### Biaxial strain in the (010) plane required for a target density in PbO (Pmn2_1)

Which biaxial strain in the (010) plane brings the density of PbO (Pmn2_1) to 9.722 g/cm³, within 0.020 g/cm³? r2SCAN+rVV10 calculations in VASP are made at several settings to find out. Runs are available only at -0.75, 0, +0.75 and +1.5 %.

A first calculation at 0 % yields 9.911 g/cm³. So far the value was too high. The next setting, +0.75 %, lies on the side indicated by the fact that stretching a crystal usually lowers its density. Its result was 9.810 g/cm³.

A straight line through the last two runs reaches the target at about +1.40 %. The nearest available setting, +1.5 %, gives 9.710 g/cm³. At +1.5 %, the value 9.710 g/cm³ lies within the tolerance, and the search ends after three runs.